For ZrMoC2 (R-3m), we look for the strain along [0001] under uniaxial stress that gives a Fermi velocity of 4.86 ×10⁵ m/s, to within 0.01 ×10⁵ m/s. Each run is an optB88-vdW calculation in CP2K 2026.2. The choice is restricted to -3.6, -2.4, -1.2 and 0 %, since these are the only settings at which a run can be made.

At -3.6 %, the starting point, the result is 4.68 ×10⁵ m/s. Starting at an end of the range gave a value that was too low. That leaves a single direction to search in, and the next choice is -1.2 %. It yields 4.82 ×10⁵ m/s. The last two points, joined by a straight line, reach the target at about -0.5 %. At 0 %, the nearest setting, the result is 4.86 ×10⁵ m/s. This meets the tolerance, and no further runs are needed.

To keep track of the procedure, the table below shows every run in turn, from the first to the last.

| strain (%) | mean Fermi velocity (×10⁵ m/s) |
|---|---|
| -3.6 | 4.68 |
| -1.2 | 4.82 |
| 0 | 4.86 |